Which of 10 crystals that contain nickel has a density of 12.801 g/cm³, within 0.200 g/cm³? Candidates are calculated one by one, using PBE in the unnamed plane-wave code. The mean atomic mass of each candidate is already known and is listed below.

| candidate | mean atomic mass (u) |
|---|---|
| TiNi (CsCl type) | 53.28 |
| ZrNiPtSi2 (I-4m2) | 80.23 |
| MgNi3O4 (Pm-3n) | 33.05 |
| LaCdNiSi (Cmmm) | 84.52 |
| Mn2Al2CoNiSi2 (P-4m2) | 42.20 |
| Ti2CoNiO6 (R3) | 30.94 |
| Ni3Ru3P4 (Pmm2) | 60.32 |
| CoNi5CuPt (I2_12_12_1) | 76.38 |
| Ni3W2Si (P6_3/mmc) | 95.31 |
| AlNi6Sn2 (P-62m) | 68.51 |

Past results for crystals that contain nickel suggest that a higher mean atomic mass mostly means a higher density, and this is used to guide the search.

1. CoNi5CuPt was calculated first and gives 10.843 g/cm³.
2. Next comes LaCdNiSi, chosen for its higher mean atomic mass of 84.52 u because the last result was too low, and it yields 6.760 g/cm³.
3. LaCdNiSi departs from the rule of thumb, its result lying further from the target, so the mean atomic mass alone is an imperfect guide. Next comes Ni3W2Si, chosen for its higher mean atomic mass of 95.31 u because the last result was too low, and it yields 12.876 g/cm³.

That matches the target of 12.801 g/cm³, so this is the crystal being looked for.